This brief looks for the strain along [100] under uniaxial stress at which NaMgF3 (Pnma) has a volume per atom of 11.28 Å³, to within 0.01 Å³. The calculations use PBEsol and are run with VASP. For reference, the available settings are 0, +1.5, +3 and +4.5 %, and no others.

A first run is made at 0 %. The result is 11.25 Å³.

It is known that stretching a crystal usually gives it more volume. With the current value too low, the next setting to try is +1.5 %, which yields 11.32 Å³.

No setting meets the target of 11.28 Å³. The neighbouring settings 0 % and +1.5 % give results on either side of it, and both fall outside the tolerance. Of these, 0 % comes closest at 11.25 Å³. Interpolating linearly, the target would be reached at about +0.6 %.